## Search over share of Li replaced by Na for a target mean nearest-neighbour distance of Li2S (antifluorite)

The aim is a mean nearest-neighbour distance of 2.674 Å for Li2S (antifluorite), within 0.020 Å, and the share of Li replaced by Na needed for it is determined by calculation (PET-OMAD-S, UPET). For this question, results can be obtained at 0, 25, 50, 87.5 and 100 % only.

A first run was made at 100 %, giving 2.818 Å. Since the first run, at an extreme setting, gave a value that was too high, the settings on one side only are left. The next run is made with 87.5 %, giving 2.752 Å. The direction of the last step was correct, but it did not go far enough. At 50 %, further on, 2.663 Å was obtained. The value is accepted, since it falls within the tolerance of the target. The search ends after three runs. From interpolation between the runs, exactly 2.674 Å is estimated to occur at about 54.6 %.